The search looks among 13 crystals of space group Cm for one with a minimum direct gap of 0.47 eV ± 0.06 eV. Candidates are calculated one by one with PBE+D3(BJ) in VASP 6.6.1.

Earlier calculations give the mean nearest-neighbour distance of each candidate, listed below.

```
candidate    mean nearest-neighbour distance (Å)
PtSn3Se2S6                                 2.528
AlCuBr2Cl2                                 2.393
CdH2O2                                     1.242
GaInTeSe                                   2.621
ScCuI3Br                                   2.686
Hf2TiSnS8                                  2.490
As2Se2S                                    2.460
Hf2Sn2Se5S3                                2.616
VInN2Cl2                                   2.066
MoTeSe                                     2.594
Zr2Se3S                                    2.618
ZnSnO2                                     2.097
AlInS3                                     2.392
```

Within crystals of space group Cm, earlier results link a larger mean nearest-neighbour distance to a smaller minimum direct gap in most cases. Candidates are chosen with this in mind.

Candidate 1, AlInS3, yields 1.93 eV. To bring the value down, ScCuI3Br is chosen for its larger mean nearest-neighbour distance of 2.686 Å. It yields 0.47 eV. This crystal meets the target of 0.47 eV, and the search stops here.